**Matching a target density within crystals of space group I4/mmm**

The search covers 11 crystals of space group I4/mmm. The goal is a density of 9.483 g/cm³ within 0.300 g/cm³, calculated for each candidate in turn with PBE in GPAW. For each candidate you already know the mean atomic mass, as listed here.

```
candidate  mean atomic mass (u)
YAu2P2                    109.0
CaCu2Ge2                   62.5
K2PdF4                     37.2
K5Sr2As3                   59.5
BaAl4                      49.1
In2Ag                     112.5
YOs2Si2                   105.1
Si2Sb2O                    63.1
BaRu2Bi2                  151.5
K5Sr2Sb3                   73.6
AlPb2                     147.1
```

Earlier results for crystals of space group I4/mmm show that a higher mean atomic mass mostly goes with a higher density. We use this to choose the next candidate. For Si2Sb2O, the first candidate, you obtain 3.832 g/cm³. The value is too low. Next is BaRu2Bi2, whose mean atomic mass of 151.5 u is higher, and the result is 9.449 g/cm³. That matches the target of 9.483 g/cm³, and the search ends after two runs.